The question is which biaxial strain in the (11-20) plane brings the density of SiGe (P-3m1) to 3.612 g/cm³, within 0.008 g/cm³. Runs with GFN1-xTB in tblite are used to find it. The calculations are available only at the following settings: 0, +0.8, +1.6 and +2.4 %.

At 0 %, the result is 3.626 g/cm³. The value obtained so far was too high. It is known that stretching a crystal usually lowers its density. The next run therefore used +1.6 %, on the side this points to. It gave 3.549 g/cm³.

The target lies between the results at 0 % and +1.6 %. The next run is therefore at +0.8 %, between the two. It gives 3.588 g/cm³. The search ends without a setting that meets the target. The results for the neighbouring settings 0 % and +0.8 % enclose the target of 3.612 g/cm³. Both lie outside the tolerance. The better of the two is 0 %, which gives 3.626 g/cm³. Interpolating linearly between them gives about +0.29 % for the target.

The runs described above are summarised below in chronological order.

| strain (%) | density (g/cm³) |
|---|---|
| 0 | 3.626 |
| 1.6 | 3.549 |
| 0.8 | 3.588 |